### Films with (001) faces: selection by ionisation energy

This section searches 11 films with (001) faces for a crystal with an ionisation energy of 5.9 eV, allowing a deviation of 0.2 eV. Calculations with PBEsol in Quantum ESPRESSO 7.5 are carried out for one candidate after another. The table below lists the band gap of each candidate, taken from earlier calculations.

| candidate | crystal structure | film | band gap (eV) |
|---|---|---|---|
| TeO2(001) | P4_32_12 | 5.6 Å | 1.2 |
| Sc2AlN3(001) | Immm | 18.3 Å | 0.6 |
| LiNbO3(001) | C2/c | 9.8 Å | 2.8 |
| TiO2(001) | I4_1/amd | 7.2 Å | 1.6 |
| Sn(001) | diamond | 11.4 Å, H-capped | 0.5 |
| AlHO2(001) | Pa-3 | 11.9 Å | 4.3 |
| BiVO4(001) | I4_1/a | 5.8 Å | 2.7 |
| ZrSiO4(001) | – | 8 Å, O at the surface | 4.1 |
| MgGeO3(001) | Pnma | 9.9 Å | 2.0 |
| Cs2Se(001) | Pnma | 16.0 Å | 1.7 |
| TiGeO4(001) | P-42_1m | 11.8 Å | 1.6 |

Among films with (001) faces, a larger band gap has mostly gone with a higher ionisation energy in earlier results, and the search makes use of this.

The first calculation is made for TiO2(001) and yields 6.3 eV. This is too high, so the next candidate should have a smaller band gap: TeO2(001), with 1.2 eV. It gives 6.0 eV. That result is within the tolerance, so this is the crystal that was sought.